This search identifies, among 11 crystals that contain titanium, a crystal whose formation energy equals -2.168 eV/atom within 0.100 eV/atom, calculating one candidate at a time (PBEsol, Quantum ESPRESSO 7.5).

Each candidate's volume per atom, taken from earlier calculations, is listed in the table.

<table>
<tr><th>candidate</th><th>structure</th><th>volume per atom (Å³)</th></tr>
<tr><td>Sr2TiRuO6</td><td>P4/mmm</td><td>11.803</td></tr>
<tr><td>TiGe</td><td>P6_3/mmc</td><td>20.858</td></tr>
<tr><td>Sr4TiRuO8</td><td>Cmmm</td><td>13.419</td></tr>
<tr><td>TiVAs</td><td>P4/nmm</td><td>15.404</td></tr>
<tr><td>LiTi2O4</td><td>spinel</td><td>10.415</td></tr>
<tr><td>Ti2CuAg</td><td>P4/mmm</td><td>15.005</td></tr>
<tr><td>HfTiPb3O7</td><td>I4mm</td><td>14.132</td></tr>
<tr><td>Ba2CaTi3O9</td><td>Cmm2</td><td>12.408</td></tr>
<tr><td>Ti2AlMo</td><td>P4/mmm</td><td>15.650</td></tr>
<tr><td>TiAl3N4</td><td>P-43m</td><td>10.903</td></tr>
<tr><td>ZrTiPb2O6</td><td>I4/m</td><td>12.962</td></tr>
</table>

Earlier results for crystals that contain titanium show that a larger volume per atom mostly goes with a higher formation energy, which guides the choice.

The calculation begins with Ba2CaTi3O9 and yields -3.218 eV/atom.

The result falls short of the target. Next is Ti2CuAg, with a larger volume per atom of 15.005 Å³, which yields -0.013 eV/atom.

A linear estimate places the target near a volume per atom of 13.259 Å³. The closest remaining candidate, Sr4TiRuO8 at 13.419 Å³, yields -2.696 eV/atom.

Linear estimation suggests a volume per atom of about 13.731 Å³. Among those left, HfTiPb3O7 (14.132 Å³) is closest, with a result of -2.222 eV/atom.

This crystal is the one sought, and the search ends.